**Setting the volume per atom of Hf3Si3N8 (C2) by adjusting the biaxial strain in the (001) plane**

The question is at which biaxial strain in the (001) plane the volume per atom of Hf3Si3N8 (C2) reaches 11.430 Å³, within 0.010 Å³. I answered it with calculations using PET-OMAD-S+D3(BJ) in UPET. Settings other than -0.5, 0, +0.5 and +1 % could not be run, so only those values are covered.

I began at 0 % and got 11.307 Å³. Given that stretching a crystal usually gives it more volume and that the result is too low, +0.5 % is next. That run returned 11.396 Å³. Since the change was in the right direction but too small, +1 % comes next, with 11.468 Å³. Since +0.5 % and +1 % are adjacent settings and their results straddle 11.430 Å³ without either landing within tolerance, there is nothing more to try. The nearest is +0.5 %, giving 11.396 Å³. Drawing a straight line between the two gives about +0.74 %.